For BN (Fmm2), we look for the number of layers that brings the ionisation energy to 6.51 eV, within 0.01 eV. The runs are done with HSE06@PBE in GPAW. All calculations start from structures that had been relaxed with rev-vdW-DF2. Runs can only be done at 1, 2, 3 and 5 layers. Nothing in between is available.

At 5 layers, the first calculation yields 6.48 eV. Run 1 was at an end of the available range. The value was too low. The search continues on the one remaining side. Setting 3 layers gives 6.51 eV. This lies within the tolerance, and the search ends.